Strain along [0001] under uniaxial stress and the phonon-limited hole mobility at 300 K across the stress of AlN (wurtzite)

Calculations with r2SCAN, performed in VASP, are used to determine the strain along [0001] under uniaxial stress at which AlN (wurtzite) attains a phonon-limited hole mobility at 300 K across the stress of 33 cm²/(V s), within 1 cm²/(V s). The mobility also draws on other calculations: HSE06 bands from VASP, and GGA electron–phonon couplings from Quantum ESPRESSO. Runs are restricted to the settings -2, -1, 0, +1 and +2 %.

The initial run is made at -2 % and gives 38 cm²/(V s). At the limit of the range the value obtained was higher than required. The search therefore moves inward to -1 %, for which the calculation gives 33 cm²/(V s). This satisfies the tolerance. In total the search comprised two runs.